This section locates the biaxial strain in the (010) plane at which the calculated minimum direct gap of BaSn2PbO6 (Pmm2) equals 3.17 eV, within 0.04 eV. All runs use r2SCAN in VASP. No setting other than -4.5, -3, -1.5 and 0 % can be sampled.

A first calculation at -1.5 % returns 2.72 eV. With the result below the target and only one point available, a run at 0 % tests the direction. It returns 2.48 eV. Drawing a straight line through the last two results points to about -4.3 %. The run at -4.5 %, closest to this, gives 3.19 eV. This lies within the tolerance, and the search ends after three runs.

For reference, each run is listed below in order of execution.

| strain (%) | minimum direct gap (eV) |
|---|---|
| -1.5 | 2.72 |
| 0 | 2.48 |
| -4.5 | 3.19 |